Tuning the electron affinity of MgGeO3 (C2/m) through the thickness of a film with (100) faces

This search looks for the thickness of a film with (100) faces that gives MgGeO3 (C2/m) an electron affinity of 4.517 eV, within 0.007 eV. Each run is a calculation with PBEsol in VASP. Runs were possible at a fixed set of values, namely 5.3, 10.7, 16 and 21.3 Å.

At 16 Å, the first calculation yields 4.554 eV.

The value is too high. One run cannot tell us the direction, so we try 10.7 Å next. The result is 4.618 eV.

The step took the value further from the target. So we try 21.3 Å, on the opposite side. There the value is 4.521 eV.

This meets the target closely enough, and the search ends.

The runs are gathered in the table that follows. Their order matches the order in which they were made.

| thickness (Å) | electron affinity (eV) |
|---|---|
| 16 | 4.554 |
| 10.7 | 4.618 |
| 21.3 | 4.521 |